Finding a crystal with a given maximum zone-centre phonon frequency without LO shift among crystals of space group Im-3m

Which of 12 crystals of space group Im-3m has a maximum zone-centre phonon frequency without LO shift of 96.5 cm⁻¹, to within 20.0 cm⁻¹? Calculations with PBEsol in VASP, one candidate at a time, answer this.

Earlier calculations give the following volumes per atom for the candidates.

| candidate | volume per atom (Å³) |
|---|---|
| NiAu4 | 18.404 |
| K4Br3Cl | 29.483 |
| Al5Co3 | 12.194 |
| La3YAl4O12 | 10.530 |
| Al3Ni4Pt | 12.057 |
| Al3Ni4Sn | 12.642 |
| Cs3RbF4 | 22.236 |
| TiAl3Ni4 | 12.102 |
| Co3Cu5 | 10.985 |
| Cs3RbBr4 | 37.373 |
| Cs3RbI4 | 44.935 |
| Cs4Br3Cl | 37.246 |

Previous results for crystals of space group Im-3m point to a trend: a larger volume per atom mostly comes with a lower maximum zone-centre phonon frequency without LO shift. The search follows this trend. We start with Cs3RbF4, which gives 146.5 cm⁻¹. Too high, then, so we look for a larger volume per atom and pick K4Br3Cl (29.483 Å³). The result is 125.8 cm⁻¹. The last two results, taken on a straight line, reach the target at a volume per atom of approximately 39.741 Å³. The candidate closest to this value is Cs3RbBr4 (37.373 Å³), for which the result is 86.9 cm⁻¹. This crystal is the one sought, which ends the search after three runs.